# Search over biaxial strain in the (0001) plane for a given volume per atom in Al3GaSb4 (R3m)

At which biaxial strain in the (0001) plane does the volume per atom of Al3GaSb4 (R3m) reach 30.488 Å³, within 0.070 Å³? This is answered with PET-OMat-S calculations in UPET 0.3.1. Calculations can be carried out only at the following settings: -1.5, -0.75, 0, +0.75 and +1.5 %.

At +1.5 %, the first run gives 30.867 Å³. It is known that stretching a crystal usually gives it more volume. With the current value too high, the search moves to 0 %, and the run returns 30.173 Å³.

Using a straight line through the last two runs, the estimate is about +0.68 %. The nearest setting, +0.75 %, yields 30.516 Å³. That result lies within the tolerance, so the search stops here after three runs.